Finding a wanted change in volume per atom among yttrium-doped crystals

Which of 13 yttrium-doped crystals has a change in volume per atom of -0.88 %, within 0.20 %? Each candidate is calculated in turn. The calculations use PBEsol in VASP 6.6.1. Earlier calculations supply the distance to the site's neighbours. The table gives it for every candidate.

```
candidate,crystal structure,defect,mean distance to neighbours (Å)
LaAu,Cmcm,"Y-doped, cell of 24 atoms",3.087
Hf2SiSnO8,I-4m2,"Y-doped, cell of 24 atoms",2.149
Cu2ZnSnS4,I-42m,"Y-doped, cell of 32 atoms",2.566
Zr3HfO8,I-42m,"Y-doped, cell of 24 atoms",2.249
TiVSi2,Cmmm,"Y-doped, cell of 32 atoms",3.007
SrF2,fluorite,"Y-doped, cell of 24 atoms",2.294
CaSi,Cmcm,"Y-doped, cell of 32 atoms",3.410
MgO,rock salt,"Y-doped, cell of 54 atoms",2.204
Ti2AlNi2Sb,R3m,"Y-doped, cell of 24 atoms",2.829
LaTiNO2,I2_12_12_1,"Y-doped, cell of 30 atoms",2.346
BaMn2As2,I4/mmm,"Y-doped, cell of 25 atoms",3.607
HfNbO4,P-4m2,"Y-doped, cell of 24 atoms",2.238
La2InRu6Si3,Pmm2,"Y-doped, cell of 24 atoms",3.424
```

Among yttrium-doped crystals, a larger distance to the site's neighbours mostly goes with a smaller change in volume per atom. Earlier results show this. The choice of candidate follows from it.

The opening candidate is Y-doped TiVSi2, with a result of 6.37 %.

Too high. The next pick is Y-doped BaMn2As2, whose distance to the site's neighbours is larger, at 3.607 Å. The result is -3.99 %.

Linear estimate: the target lies at a distance to the site's neighbours of about 3.427 Å. Among those left, Y-doped La2InRu6Si3 is closest, with 3.424 Å. It gives -1.32 %.

A linear estimate from the last two results points to a distance to the site's neighbours near 3.394 Å. The closest candidate left is Y-doped CaSi, with 3.410 Å. Its result is -0.75 %.

It matches the target of -0.88 %. The search stops after four runs.